At which pressure does the minimum direct gap of KLiNb2O6 (R32) reach 2.56 eV, within 0.01 eV? I ran r2SCAN calculations in Quantum ESPRESSO to find out. These runs start from structures that PBEsol had already relaxed. The runs are limited to the following settings: 0, 4, 8 and 16 GPa.

Starting at 0 GPa gives 2.39 eV. First run: an extreme setting, and the value is too low. There is nothing further out in that direction, so the search moves the other way. 8 GPa gives 2.57 eV. This one is inside the tolerance, and the search ends with two runs. An interpolation between runs puts exactly 2.56 eV at about 7.56 GPa.